# Searching among crystals that contain magnesium for a target band gap

The question in this section is which of 10 crystals that contain magnesium has a band gap of 0.8 eV, to within 0.1 eV. The band gap was calculated one candidate at a time with LDA in CP2K. The crystal structures had already been relaxed with PBEsol before these calculations were done. The mean atomic mass of each candidate is already known and is listed in the table below.

| candidate | mean atomic mass (u) |
|---|---|
| Mg2ZnO3 (I4/mmm) | 27.00 |
| MgNiSb (half-Heusler) | 68.25 |
| MgAgAs (half-Heusler) | 69.03 |
| MgZn3HgS5 (R3m) | 58.13 |
| MgIn (P4/mmm) | 69.56 |
| Mg2ZnHgS4 (Cm) | 55.35 |
| MgNi4S6 (R-3) | 41.04 |
| CaMgCdSb2 (P3m1) | 84.06 |
| MgSnO3 (R32) | 38.20 |
| CsMg2TlCl6 (P-6m2) | 59.86 |

Among crystals that contain magnesium, previous results show that the band gap is mostly smaller where the mean atomic mass is higher, so the choice was guided by the mean atomic mass.

1. For the first candidate, Mg2ZnHgS4, the band gap is 1.1 eV.
2. The value is above the target, so the next candidate has a higher mean atomic mass. This is MgZn3HgS5 (58.13 u), which gives 0.8 eV.

Since this is within the tolerance, the search ended here with the crystal that was being looked for, having needed two runs.